At which pressure does the lattice parameter c of Si5Sn7 (P3m1) reach 21.317 Å, within 0.007 Å? Calculations with PBEsol in VASP answer this. Only the settings 0, 0.5, 1 and 1.5 GPa are available for runs.

The result of the first run, at 0 GPa, is 21.465 Å. It is known that pressure usually shortens the lattice parameters. As the value obtained so far is too high, the search moves to 0.5 GPa, and the result there is 21.416 Å. A linear estimate from the last two results places the target near 1.51 GPa, so the next run is at 1.5 GPa, the closest setting. It gives 21.319 Å. The target, 21.317 Å, is reached within the tolerance, so the search ends.